rev-vdW-DF2 calculations with VASP locate the biaxial strain in the (0001) plane giving VMoS4 (P-6m2) a volume per atom of 17.852 Å³ (tolerance 0.020 Å³). The accessible settings are restricted to 0, +0.5, +1 and +1.5 %.

The first run, at 0 %, gives 17.434 Å³. With the value too low, the next step follows from physics: stretching a crystal usually gives it more volume. Hence +1 %, giving 17.707 Å³. From a straight line through the last two points, the target lies near +1.53 %. The run at +1.5 %, closest to it, yields 17.846 Å³. With this result within tolerance, the search for 17.852 Å³ ends.